Calculations with PBE in VASP serve to find the share of Cd replaced by Zn at which the longitudinal speed of sound of Cd4Te2SeS (Pmm2) equals 3.497 km/s within 0.040 km/s. Runs could be performed at 0, 25, 50, 75 and 100 % and at no other settings.

At 50 %, the first run yields 3.663 km/s. With the value too high and only one run so far, a second run at 0 % is needed. It yields 3.376 km/s.

By a linear estimate from the last two runs, the target lies at about 21 %. The nearest setting, 25 %, yields 3.518 km/s. This is close enough to the target, and three runs suffice.